The question is which of 12 crystals of space group Pmm2 has a minimum direct gap of 1.47 eV to within 0.10 eV. The minimum direct gap is obtained candidate by candidate from rSCAN calculations in GPAW. The geometries were taken from an earlier relaxation with PBEsol, a method different from the one used here.

The mean atomic mass is already known for every candidate and is listed below:

```
candidate,mean atomic mass (u)
SrZrTiPbO6,52.99
AlInSbAs,84.62
BaSrZrTiO6,46.00
AlGaIn2Sb4,101.67
GaIn3SbP3,78.61
Ba2TiSnO6,53.72
Ca2TiSnO6,34.27
AlInSbP,73.63
Al4BiSbP2,62.58
Cd4TeSe2S,95.91
AlGaIn2As4,78.25
SrCaPI,71.39
```

For crystals of space group Pmm2, earlier results indicate that the mean atomic mass and the minimum direct gap mostly move in opposite directions, with a higher mean atomic mass going with a smaller minimum direct gap. We let this guide the search.

Beginning with GaIn3SbP3, we find a minimum direct gap of 0.23 eV.

The value is too low. A lower mean atomic mass should help, so we take Ba2TiSnO6, whose mean atomic mass is 53.72 u, and obtain 3.25 eV.

The linear estimate from the last two results is a mean atomic mass of roughly 68.39 u. Among those left, SrCaPI, at 71.39 u, is nearest, and its calculation gives 1.47 eV.

We have therefore found the crystal in question and can stop here.